## Search for a minimum direct gap target among crystals of space group P2_1/m

Among 8 crystals of space group P2_1/m, a crystal is sought whose minimum direct gap is 0.7 eV ± 0.1 eV. Candidates are calculated one by one with PBE+rVV10L in VASP. Before the calculations reported here, each structure was relaxed using PBE+D3(BJ). For every candidate the mean atomic mass is available in advance:

```
candidate	mean atomic mass (u)
ZnSnO2	54.0
SnSeS	76.6
V2O5	26.0
CdSnO2	65.8
MgSnO2	43.8
Nb2O5	38.0
W2SeS3	90.5
Ta2O5	63.1
```

The choice is guided by earlier results for crystals of space group P2_1/m, in which a higher mean atomic mass was mostly accompanied by a smaller minimum direct gap. The first candidate is MgSnO2, with a minimum direct gap of 2.3 eV. The value is above the target, which calls for a higher mean atomic mass. SnSeS, at 76.6 u, gives 0.7 eV. This is the crystal sought. The search is complete after two runs.